The question is at which strain along [001] under uniaxial stress the band gap of MgZnO2 (P4mm) reaches 1.772 eV, within 0.010 eV. I answered it with PBEsol calculations in VASP. The setup allows runs at -1.5, -0.75, 0, +0.75 and +1.5 % and at no other settings.

I started at 0 %, which gives 1.822 eV. The value is too high. With only one run the direction is unknown, so I tried -0.75 %, which gives 1.878 eV.

The last two runs give a linear estimate of about +0.67 %. The next run is at +0.75 %, the nearest setting, and gives 1.769 eV. This lies within the tolerance of the target, which ends the search.